Adjusting the biaxial strain in the (100) plane to reach a target strain normal to the plane in YB3O6 (Ibam)

At which biaxial strain in the (100) plane does the strain normal to the plane of YB3O6 (Ibam) reach −0.88 %? We allow a tolerance of 0.20 % and find the answer with r2SCAN calculations in the unnamed plane-wave code. It helps to know from the start that runs are possible only at -2.4, -1.2, +1.2 and +2.4 % and at no setting in between.

Our first calculation is at +2.4 %, and the result is −1.57 %. At this point the result is too low. Here a basic fact helps us: a crystal that is stretched in a plane usually gets thinner across it. Following it, we choose +1.2 % for the next run and obtain −0.80 %. This is close enough to the target of −0.88 %, so the search ends after two runs. To hit −0.88 % exactly, we would need a setting of about +1.32 %, as an interpolation between the runs shows.